## Screening crystals that contain magnesium by band gap

This search looks for a band gap of 2.46 eV, within 0.10 eV, among 11 crystals that contain magnesium. Each candidate is calculated in turn with PBEsol in SIESTA 5.4.2. Before computing these properties, we relaxed each structure with PBE. For guidance, the known mean atomic mass of each candidate appears below.

```
candidate	structure	mean atomic mass (u)
MgHfSi2O7	C2	33.72
Mg2CdO3	Immm	34.84
MgPt4Sn	F-43m	153.89
Li2Mg3As2Se	P4/mmm	39.45
Mg2HgO3	Immm	49.53
Mg2ZnCdO4	Amm2	36.30
MgZrN2	R-3m	35.89
MgCdSn2PbS5	Amm2	74.16
MgZnO2	Cmmm	30.42
Mg5Zn2O7	I4/mmm	26.02
Mg2Ga3InO8	R-3m	35.76
```

Previous results on crystals that contain magnesium indicate that the band gap is mostly smaller where the mean atomic mass is higher. The search relies on this trend.

The search begins with MgCdSn2PbS5. Its band gap is 0.00 eV. The value lies below the target, so we move to a lower mean atomic mass. Mg5Zn2O7 has 26.02 u and gives 2.40 eV. The target, 2.46 eV, is thus met by this crystal. In total the search took two runs.